The aim is to find which of 13 crystals that contain germanium has a volume per atom of 9.451 Å³, within 0.200 Å³. The volume per atom is calculated with MACE-MPA-0 in MACE, one candidate at a time.

The following table lists the candidates together with their known mean atomic mass.

| candidate | structure | mean atomic mass (u) |
|---|---|---|
| Au2GeO2 | C2/c | 99.7 |
| Pt8Si7Ge | Cm | 114.4 |
| Mn3Cr3Ge2 | P-6m2 | 58.3 |
| La2AlPt4Si2Ge | P4mm | 121.4 |
| TaAlGe2O6 | P4/mmm | 44.9 |
| CoPdGe | P6_3/mmc | 79.3 |
| HfGeO3 | cubic perovskite | 59.8 |
| CoNiPd2Ge2 | P-6m2 | 79.3 |
| Si2GeSnO8 | P2 | 31.3 |
| ZrHf2GeO8 | P2/m | 54.1 |
| ZrSiGeSnO8 | P-1 | 36.6 |
| Pd6Si2Ge | P-6 | 85.3 |
| NiPd2IrGe2 | P-6m2 | 101.5 |

Among crystals that contain germanium, a higher mean atomic mass has mostly gone together with a larger volume per atom in earlier results, and the search uses this as a guide. We begin with ZrHf2GeO8, for which the calculation gives 12.101 Å³. The result lies above the target, so the next choice is Si2GeSnO8, with a lower mean atomic mass of 31.3 u. This gives 9.357 Å³. The result falls within the tolerance, so this crystal is the one sought, found after two runs.